This section looks for a density of states near the Fermi level of 0.533 states/eV per atom among 16 crystals of space group Cmmm, with a tolerance of 0.030 states/eV per atom. Calculations use PBE in VASP and are done one by one. The candidates and their known mean atomic mass are listed here.

```
candidate,mean atomic mass (u)
CoAg,83.40
MnFe7,55.73
ZrHfCr2N4,53.72
NbAl,59.94
FeCoPd2,81.90
Ta3W,181.67
CoNiPdPt,104.78
MnWO4,50.46
NbGeO4,38.26
BaHfInSi2,97.36
NbCrS2O2,40.17
Fe5NiPt2,91.01
GaFe2B2,40.61
HfTiCo4Si4,57.44
TiTa3Ru4,124.37
VBiSe2O2,74.98
```

In earlier results for crystals of space group Cmmm, mean atomic mass and density of states near the Fermi level mostly rise together. We pick candidates with this in mind.

The search begins with CoNiPdPt. The calculated density of states near the Fermi level is 1.258 states/eV per atom. The value is above the target, so we pick a lower mean atomic mass. NbGeO4 has 38.26 u and gives 0.249 states/eV per atom. Linear estimate: a mean atomic mass of about 56.98 u. Nearest candidate left: HfTiCo4Si4, with 57.44 u. Result: 0.549 states/eV per atom. This crystal is the one that was looked for.